## The shear strain between [0001] and [1-100] at which ZnS (P6_3mc) reaches a given band gap

At what shear strain between [0001] and [1-100] does the band gap of ZnS (P6_3mc) come to 2.06 eV, within 0.01 eV? This is answered by calculations with PBEsol, carried out in VASP. The settings covered by the runs are 0, +1.8, +3.6 and +5.4 %. No other settings can be checked with this data.

The search starts at 0 %, where the result is 2.12 eV. The search started at one end of the available settings. That first value is too high, so the remaining candidates all lie on one side, and +1.8 % comes next. Its result is 2.10 eV.

Drawing a straight line through the last two results puts the target near +5.4 %. The closest setting that can be used is +5.4 %, and it gives 2.02 eV. The last two runs define a straight line that meets the target at about +3.6 %. The nearest setting available is +3.6 %, where the calculation gives 2.06 eV. This is within the tolerance, and the search ends after four runs.